Out of 11 films that contain arsenic, the search looks for one with an electron affinity of 4.306 eV ± 0.040 eV. Each candidate is calculated in turn with HSE06 in VASP 6.6.1. The crystal structures were relaxed beforehand with PBEsol.

For reference, the band gaps of the candidates, taken from earlier calculations, are as follows.

```
candidate         crystal structure                    film  band gap (eV)
In2SbAs(11-20)                 P3m1                   8.9 Å           1.57
Al3As2P(100)                  I-4m2                   7.9 Å           1.86
Al2AsP(11-20)                   R3m                   5.9 Å           0.94
In3SbAs2(11-20)                P3m1                   6.6 Å           0.85
B2SbAs(11-20)                   R3m                   8.9 Å           0.97
Ti2Rh2SbAs(110)                   –  8 Å, Sb at the surface           0.43
RhAsTe(001)                   P2_13                  15.4 Å           0.61
SrCd2SbAs(11-20)                  –  9 Å, As at the surface           1.07
AlGa2AsP2(010)                   Cm                   7.8 Å           1.91
NaAsBrF5(001)                     –  8 Å, Br at the surface           4.50
CdAs(001)                      Pbca                   8.0 Å           1.46
```

In earlier results for films that contain arsenic, the electron affinity was mostly smaller when the band gap was larger. This tendency is used to select among the candidates.

The first candidate is SrCd2SbAs(11-20), with an electron affinity of 2.968 eV. This result is too low. A crystal with a smaller band gap is therefore next. This is RhAsTe(001), with a band gap of 0.61 eV. It gives 4.605 eV. On a straight line through the last two points, the target corresponds to a band gap of approximately 0.69 eV. The nearest remaining crystal, In3SbAs2(11-20) (0.85 eV), gives 4.329 eV. The result is close enough to 4.306 eV, so this is the crystal that was looked for. The search took three runs.